At what biaxial strain in the (100) plane does the band gap of ZrO2 (Pca2_1) reach 3.856 eV, within 0.003 eV? Calculations with PBE in Quantum ESPRESSO answer this. The choice of setting is limited to -3.6, -2.4, -1.2 and 0 %.

First run: 3.865 eV at 0 %.

The first run sat at the edge of the available settings. It came out too high. Settings on only one side are left to try. The run with -1.2 % gives 3.858 eV.

This is within the tolerance of the target. The search ends.